### Candidates for a given density among crystals that contain sulfur

It is to be found which of 12 crystals that contain sulfur reaches a density of 3.419 g/cm³ to within 0.200 g/cm³. For this, PET-MAD-S 1.6 calculations in UPET 0.3.1 are run on one candidate at a time.

The following table gives the mean atomic mass, already known, for each candidate.

```
candidate,mean atomic mass (u)
Mg7Te5SeS (Cm),66
Mg3B2S6 (Pnnm),26
In4Te3S (Cmmm),109
Zn3Cd3Te4SeS (Pm),96
LiScSeS (P-6m2),41
In2SeS (P4/mmm),85
MgZn3PbS5 (R3m),59
MgCd2S3 (Pmn2_1),58
Mg3HgTe3S (P3m1),86
ZnHg3SeS3 (Pm),105
BeAu4S6 (R-3m),90
Pb5Se2S3 (Immm),129
```

Among crystals that contain sulfur, a higher mean atomic mass has mostly been found together with a higher density in earlier results. The choice of the next candidate is guided by this.

A first calculation was made for Mg3HgTe3S, giving 4.576 g/cm³.

The last result lies above the target, which points to a crystal with a lower mean atomic mass. Mg7Te5SeS, at 66 u, produces 3.546 g/cm³.

This crystal is therefore taken to be the one sought, and the search is concluded after two runs.